Which of 10 crystals that contain oxygen has an effective electron mass of 0.338 mₑ, within 0.010 mₑ? We calculate the effective electron mass for one candidate at a time with SCAN in VASP 6.6.1. Before these calculations, all structures had been relaxed with PBEsol. For each candidate, the minimum direct gap is known from earlier calculations. The table shows these values.

```
candidate,structure,minimum direct gap (eV)
NaScO2,R-3m,5.3
SrHfCO,P3m1,2.0
MgZnO2,Pmn2_1,2.3
LuAlGa2O6,Cm,3.8
Si3N2O3,Cmc2_1,3.9
SiGe2SnO8,Cmmm,2.4
Li8SnO6,R-3,4.8
BaSrZr2O6,Amm2,4.1
LaYAl2O6,I-42m,4.2
SrGeCO,P3m1,1.7
```

The search relies on a rule for crystals that contain oxygen. From earlier results, those with a larger minimum direct gap mostly show a larger effective electron mass. The search begins with Si3N2O3, which gives 0.580 mₑ. The result is above the target. Next is SiGe2SnO8, whose minimum direct gap is smaller, at 2.4 eV. It gives 0.268 mₑ. This falls short. The next candidate, LuAlGa2O6, has a larger minimum direct gap of 3.8 eV. Its result is 0.351 mₑ. No crystal was found. The minimum direct gap of the wanted crystal is expected to lie between 2.4 eV and 3.8 eV, given the results and the rule that guided the search. None of the remaining candidates falls there. The nearest value came from LuAlGa2O6: 0.351 mₑ. The search used three runs in total.